For a set of 12 crystals that contain arsenic, the task is to find one with an elastic constant C33 of 81.3 GPa, within 10.0 GPa. Candidates are calculated one by one with MACE-MPA-0 in MACE 0.3.16.

For each candidate, the mean nearest-neighbour distance was already available from earlier calculations:

```
candidate     structure  mean nearest-neighbour distance (Å)
VWAs2             P-3m1                                 2.50
In2SbAs           P-4m2                                 2.76
Sr2VAsO6         P4/mmm                                 2.12
Al2GaIn4As7         R3m                                 2.56
GaBiSbAs            R3m                                 2.90
AlGaIn2SbAs3        R3m                                 2.56
NbAs2            I4/mmm                                 2.79
Ga2BiAs            P3m1                                 2.57
HgSiAsN            P3m1                                 2.04
Al6AsP2N3          P3m1                                 2.06
YGaAs2             P3m1                                 2.57
FeNi2AsO6            R3                                 1.92
```

Among crystals that contain arsenic, a larger mean nearest-neighbour distance has mostly come with a lower elastic constant C33 in earlier results. The search used this to decide which candidate to try.

1. The first candidate is In2SbAs, and its elastic constant C33 comes out as 58.4 GPa.
2. The value lies below the target. The next candidate, Ga2BiAs, has a smaller mean nearest-neighbour distance of 2.57 Å and gives 78.6 GPa.

The result matches the target of 81.3 GPa within the tolerance, so this crystal is the one sought.